For BN (zinc blende), we vary the share of N replaced by As until the density matches 5.37 g/cm³ to within 0.04 g/cm³, calculated with LDA in CP2K. Runs can be carried out only at 0, 25, 50, 75 and 100 %, with no intermediate settings.

At 0 %, the initial calculation yields 3.58 g/cm³. The opening run at the edge of the range produced a value that is too low. With one side excluded, the search continues at 50 %, which yields 4.99 g/cm³. A linear estimate from the last two points places the target near 63 %. We run the closest setting, 75 %, and obtain 5.28 g/cm³.

The step was too small, though correctly directed. The next run, at 100 %, gives 5.38 g/cm³. The result is close enough to the target of 5.37 g/cm³, so no further runs are needed. Exactly 5.37 g/cm³ would follow at approximately 97.5 %, by interpolation between runs.